The task is to find, among 10 crystals that contain titanium, one with a longitudinal speed of sound of 6.91 km/s within 0.10 km/s. The longitudinal speed of sound is calculated with PET-OMat-S in UPET 0.3.1, candidate by candidate. Earlier calculations have already provided the mean nearest-neighbour distance of every candidate:

| candidate | mean nearest-neighbour distance (Å) |
|---|---|
| TiMoGe (P-62m) | 2.6082 |
| TiVCrN3 (P3m1) | 2.0630 |
| TiTaMo2 (P4/mmm) | 2.7673 |
| Ti3Ta3Al2 (R32) | 2.6511 |
| Ti2CuIr (P4/mmm) | 2.6700 |
| HfTi3N2 (Amm2) | 2.1137 |
| TiNb2VO8 (C2/m) | 2.0073 |
| TiAl2Ag (I-4m2) | 2.7859 |
| ZrTiSi2 (Pmmm) | 2.6973 |
| Ti3Zn (Pmm2) | 2.7927 |

Earlier results show that for crystals that contain titanium the mean nearest-neighbour distance and the longitudinal speed of sound mostly move in opposite directions: a larger mean nearest-neighbour distance, a lower longitudinal speed of sound. The choice follows this rule. Starting with ZrTiSi2, we obtain a longitudinal speed of sound of 5.71 km/s. Below target. The next candidate, TiMoGe, has a smaller mean nearest-neighbour distance of 2.6082 Å and gives 5.80 km/s. This is too low, so next is a crystal with a smaller mean nearest-neighbour distance: HfTi3N2, with 2.1137 Å. It gives 6.79 km/s. Linear estimate from the last two results: mean nearest-neighbour distance about 2.0538 Å. Nearest remaining: TiVCrN3, with 2.0630 Å, giving 8.46 km/s. The search has ended without a match. The results so far and the search rule put the wanted mean nearest-neighbour distance between 2.0630 Å and 2.1137 Å, but no untried candidate falls in that range. The closest result came from HfTi3N2, with 6.79 km/s.